Among 11 crystals of three elements, the workflow seeks one with a density of states near the Fermi level within 0.02 states/eV per atom of 0.31 states/eV per atom, calculating the density of states near the Fermi level with PBEsol in GPAW for one candidate at a time.

Earlier calculations give the volume per atom of each candidate:

```
candidate	volume per atom (Å³)
NiAu2Sn (F-43m)	16.609
MnFeNi6 (P4/mmm)	10.776
In2AsF (P4/nmm)	21.717
Fe2CoRh (Heusler)	12.186
ZrTiSi4 (Amm2)	15.161
MnRh2Ge (Heusler)	13.584
CdPdO2 (P4/mmm)	12.200
Pt2BC2 (I4/mmm)	10.326
In2Ag2Si (Cm)	19.445
Ru6CN2 (P312)	11.145
Mn3Zn4Cu (Cmmm)	12.652
```

Within crystals of three elements, candidates with a larger volume per atom have mostly shown a lower density of states near the Fermi level in earlier results, which directs the selection. The first candidate is Mn3Zn4Cu, with a density of states near the Fermi level of 0.66 states/eV per atom. To lower the result, In2Ag2Si is tried, with a larger volume per atom of 19.445 Å³. It gives 0.37 states/eV per atom. Linear estimate: volume per atom of about 20.850 Å³. Nearest remaining candidate: In2AsF (21.717 Å³), giving 0.31 states/eV per atom. This crystal is the match, found after three runs.